For Al3In2P4N (R3m) we search for the pressure that gives a density of 3.744 g/cm³ within 0.020 g/cm³. Each run is a PBEsol calculation in VASP. Runs are possible only at 0, 2, 4 and 6 GPa.

We start at 0 GPa and get 3.689 g/cm³.

The current result is too low. It helps to recall that pressure raises the density. Following that, we moved to 4 GPa, with a result of 3.855 g/cm³.

A straight line through the last two runs reaches the target at about 1.3 GPa. The nearest setting we can use is 2 GPa, and it gives 3.775 g/cm³.

The search ends without a match. The target of 3.744 g/cm³ lies between the results for 0 GPa and 2 GPa, which are neighbouring settings, but neither result is within the tolerance. The closer one is 2 GPa, with 3.775 g/cm³. A straight line between the two results reaches the target at about 1.3 GPa.